## Search over biaxial strain in the (100) plane for a target density in TiSnPb2O6 (I4/m)

For TiSnPb2O6 (I4/m), the goal is a density of 8.51 g/cm³ within 0.02 g/cm³, and the biaxial strain in the (100) plane that gives it is sought through PBE calculations in VASP. Runs are possible at -2, -1, 0, +1 and +2 % only, so the answer has to be one of these settings.

With the setting at -1 %, the first result is 8.60 g/cm³.

So far the result is too high, and because stretching a crystal usually lowers its density, the search moves to 0 %. There the calculation gives 8.50 g/cm³.

That result lies close enough to 8.51 g/cm³, so no further run is needed.